**Adjusting biaxial strain in the (001) plane to reach a set volume per atom for Al4Cu15 (P4/mmm)**

Question: at which biaxial strain in the (001) plane does the volume per atom of Al4Cu15 (P4/mmm) reach 12.11 Å³, within 0.01 Å³? Answered by calculations with PET-MAD-S 1.6 in UPET 0.3.1. Runs can be set up at -3, -2, -1 and 0 %. Intermediate settings are not possible.

The first calculation, at −1 %, yields 12.27 Å³.

Current value: too high. Since stretching a crystal usually gives it more volume, the next setting is −3 %. Result: 12.11 Å³.

That meets the target 12.11 Å³ within tolerance. Search stopped after two runs.